We determine the isotropic strain at which the volume per atom of AgI (rock salt) reaches 32.3 Å³ within 0.3 Å³, using PBE calculations in the unnamed code. Calculations are available only at the following settings: -4.02, -0.7, 0 and +3.29 %.

At 0 %, the initial calculation yields 29.2 Å³.

The current value is too low. Since a stretched lattice has more volume per atom, the next run uses +3.29 % and gives 32.2 Å³. With this result inside the tolerance, the search concludes after two runs.